Determination of the share of F replaced by Cl that sets the volume per atom of SrF2 (fluorite)

Calculations with LDA in Quantum ESPRESSO 7.5 determine which share of F replaced by Cl brings the volume per atom of SrF2 (fluorite) to 20.1 Å³, within 0.5 Å³. For this search, runs are limited to 0, 25, 50, 87.5 and 100 %.

The search starts at 100 %, which gives 26.2 Å³.
Because the starting setting lies at the edge of the range and its result is too high, the remaining settings all lie on one side. Of these, 50 % is run next and yields 21.2 Å³.
The previous step went the right way but fell short. At 25 %, further along, the result is 18.5 Å³.
The search stops here without success. 20.1 Å³ falls between the results for 25 % and 50 %, which are adjacent settings, and neither comes within the tolerance. The nearest value, 21.2 Å³, belongs to 50 %. Interpolating linearly gives about 40 % for the target.